I wanted to find the biaxial strain in the (100) plane at which Pd3Sn (Pmmn) has a density of 11.126 g/cm³, give or take 0.020 g/cm³, and used PET-OMat-S in UPET 0.3.1 to get there. I can only run the calculations at -0.8, 0, +0.8 and +1.6 %, so the answer has to come from one of those settings.

I started at -0.8 % and got 11.160 g/cm³. The current value is too high. I went to +0.8 % because stretching a crystal usually lowers its density, and that run returned 10.982 g/cm³. The target falls between -0.8 % and +0.8 %. At 0 %, between them, I get 11.070 g/cm³. The target of 11.126 g/cm³ lies between the results for -0.8 % and 0 %, which are neighbouring settings, but neither result is within the tolerance. The closer one is -0.8 %, with 11.160 g/cm³. A straight line between the two results reaches the target at about -0.50 %.